The exercise asked at which pressure the minimum direct gap of GeC (R-3m) reached 1.960 eV, within 0.050 eV. Calculations with GLLB-SC in GPAW 26.7.0 were used to answer it. Before these calculations, the crystal structures had been relaxed with PBE+D3(BJ). Only 0, 1.5, 3, 4.5 and 6 GPa were open to calculation, so the answer had to be chosen from among these values.

A first run was made at 4.5 GPa. It gave 1.456 eV. As the first value was too low and its trend unknown, a second run was made at 3 GPa, which gave 1.714 eV.

According to a straight line through the two latest points, the target lay near 1.6 GPa. A run at 1.5 GPa, as close to this as possible, gave 1.943 eV. With the result inside the tolerance around the target of 1.960 eV, the search finished after three runs.